We look for the biaxial strain in the (001) plane that brings the in-plane stress of Y2CdS4 (spinel) to -1.14 GPa within 0.20 GPa, calculating with PBEsol in the unnamed plane-wave code. The possible settings for a run are limited to -3, -1.5, +1.5 and +3 %, so the answer has to be found among these values.

At -3 %, the starting point, the calculation gives -2.28 GPa. The value so far is too low. Since more stretching needs more tensile stress, the next run moves to -1.5 %, which gives -1.12 GPa. With this the target of -1.14 GPa is met within the tolerance, and the search is complete.